**The maximum zone-centre phonon frequency without LO shift of crystals of three elements and a search for a target value**

The question here is which of 13 crystals of three elements has a maximum zone-centre phonon frequency without LO shift of 362.40 cm⁻¹, within 20.00 cm⁻¹. The maximum zone-centre phonon frequency without LO shift is calculated one candidate at a time with r2SCAN+D3(BJ) in GPAW.

The following table gives the mean atomic mass of all candidates, which is known beforehand.

```
candidate         mean atomic mass (u)
BaNa2S2 (P-3m1)                     49
Ga4Te3Se (Pm)                       93
WTeSe (P-3m1)                      130
Na4SeS (P4/mmm)                     34
ZrHf3S8 (P-3m1)                     74
LaInTe3 (P3m1)                     127
Ga2CS (R3m)                         46
NaHgP (P6_3mc)                      85
AlPS4 (I222)                        31
ZrPbBr6 (P312)                      97
Al2SeS (R3m)                        41
Al2TeSe (P6_3mc)                    65
KNaTe (P4/nmm)                      63
```

Earlier results for crystals of three elements show that those with a higher mean atomic mass mostly have a lower value of the maximum zone-centre phonon frequency without LO shift. This was used to guide the choice of candidates. For the first candidate, Al2TeSe, the calculated maximum zone-centre phonon frequency without LO shift is 451.01 cm⁻¹. This is too high, so the next candidate has a higher mean atomic mass: NaHgP, with 85 u. It gives 232.79 cm⁻¹. A linear estimate points to a mean atomic mass of about 73 u. Among the remaining crystals, ZrHf3S8 is closest (74 u). For it, 338.13 cm⁻¹ is found. Taking the results so far together with the rule that guided the search, the crystal we were looking for should have a mean atomic mass between 65 u and 74 u. None of the remaining candidates falls in that range, so the search ends here without a match. The closest result was that of ZrHf3S8, at 338.13 cm⁻¹.